Among 8 crystals of space group I-42d that contain sulfur, a crystal with a lattice parameter c of 10.67 Å, within 0.08 Å, was sought. The lattice parameter c was calculated for one candidate at a time with HSE06 in VASP.

The following table lists the known mean atomic mass of each candidate.

| candidate | mean atomic mass (u) |
|---|---|
| SiS2 | 30.7 |
| NaGaS2 | 39.2 |
| GaCuS2 | 49.3 |
| GeS2 | 45.6 |
| Cd2TeS | 96.1 |
| AgGaS2 | 60.4 |
| SnS2 | 60.9 |
| KGaS2 | 43.2 |

Within crystals of space group I-42d that contain sulfur, earlier results link a higher mean atomic mass to a larger lattice parameter c in most cases. The candidates were chosen on this basis.

The first candidate is GeS2, with a lattice parameter c of 9.02 Å.

To raise the result, a candidate with a higher mean atomic mass was selected: SnS2, with 60.9 u. It gives 9.81 Å.

The result is too low. The next candidate, Cd2TeS, has a higher mean atomic mass (96.1 u) and gives 12.40 Å.

The search ended without a match. From the results obtained and the selection rule, the target crystal is expected to have a mean atomic mass between 60.9 u and 96.1 u, but none of the untried candidates falls in this interval. The closest value was obtained for SnS2, at 9.81 Å.